Lattice parameter a of Li2TiPbO4 (I-4m2) as a function of pressure

The aim is to find the pressure at which the lattice parameter a of Li2TiPbO4 (I-4m2) reaches 4.1026 Å, within 0.0020 Å. This is determined from PBE calculations in Quantum ESPRESSO. Only the following settings can be computed: 0, 2, 4 and 6 GPa.

The initial run is at 0 GPa. It gives 4.1148 Å.

The value so far is too high. Since pressure usually shortens the lattice parameters, the next setting is 4 GPa, which gives 4.0931 Å.

From a straight line through the two latest points, the target lies at about 2.2 GPa. At 2 GPa, the nearest setting, the result is 4.1034 Å.

With this result the target of 4.1026 Å is met within the tolerance, after three runs in total.